## Crystals that contain iridium: which one has the wanted entropy at 298 K

Which of 17 crystals that contain iridium has an entropy at 298 K of 25.33 J/(K·mol of atoms), within 0.80 J/(K·mol of atoms)? Candidates are calculated one at a time with PBEsol using VASP.

The mean atomic masses of all candidates are known in advance. They are shown below.

| candidate | structure | mean atomic mass (u) |
|---|---|---|
| Al3NiIrRu | P4mm | 72 |
| LaIrSi3 | I4mm | 83 |
| HfIr3 | Cu3Au type | 189 |
| CuIr | WC type | 128 |
| IrF3 | R-3c | 62 |
| Al2CuIr | P4/mmm | 77 |
| IrRu | WC type | 147 |
| TiAlAgIr | F-43m | 94 |
| IrAsSe | P2_13 | 115 |
| LiAl2Ir | Heusler | 63 |
| TaCu2Ir | P4/mmm | 125 |
| IrRu2 | CdI2 type | 131 |
| PdIr | P4/mmm | 149 |
| Y2CuIr | P4/mmm | 108 |
| TaCo2Ir | P4/mmm | 123 |
| Y3Ag2Ir | P-3m1 | 112 |
| Hg2Ir | P4/mmm | 198 |

Among crystals that contain iridium, a higher mean atomic mass usually goes with a higher entropy at 298 K. The search uses this to pick the next candidate.

The first candidate is TiAlAgIr. Its entropy at 298 K comes out as 35.59 J/(K·mol of atoms). This lies above the target. Next is IrF3, whose mean atomic mass is lower, at 62 u. Its result is 21.94 J/(K·mol of atoms). From a straight line through the last two results, the mean atomic mass should be about 70 u. Al3NiIrRu, with 72 u, is the nearest one left. It gives 25.16 J/(K·mol of atoms). This crystal reaches 25.33 J/(K·mol of atoms) within the tolerance. The search stops here.